**Tuning the minimum direct gap of K6Si2O7 (P2_1/c) by pressure**

The goal is a minimum direct gap of 6.49 eV for K6Si2O7 (P2_1/c), within 0.07 eV. The setting varied is the pressure. Calculations use PBE0@PBE in GPAW 26.7.0. r2SCAN was used for an earlier relaxation of the crystal structures. Only the settings 0, 4, 8 and 16 GPa are available for runs.

The starting setting is 8 GPa. The calculated value there is 6.87 eV. The first value exceeds the target. To find the direction, a second run is made at 4 GPa. Its result is 6.54 eV. This value lies within the tolerance. The search is complete after two runs.